Matching a required longitudinal speed of sound within a set of crystals of space group P3m1

Using MACE-MPA-0 in MACE, calculate the longitudinal speed of sound of 10 crystals of space group P3m1 one by one until one comes to 3.30 km/s within 0.20 km/s.

Previously calculated volume per atom per candidate:

```
candidate   volume per atom (Å³)
Al3NiIrRu                   13.2
Al3AsP2                     21.5
HgSiBiN                     23.4
Mg3HgSe2S2                  26.2
CaZn2CdO4                   14.9
YScGaN3                     11.9
NbMo3C2N2                   10.5
SiSn3Pb2                    35.0
MgSiAs2                     25.2
MgSnPbTe3                   31.7
```

In earlier results for crystals of space group P3m1, a lower longitudinal speed of sound was mostly found together with a larger volume per atom. This steers the choice.

First candidate: Mg3HgSe2S2, longitudinal speed of sound 4.29 km/s.

Since the last result is too high, tried MgSnPbTe3 (a larger volume per atom, 31.7 Å³) and got 3.27 km/s.

This is the crystal sought (target 3.30 km/s). Search stopped after two runs.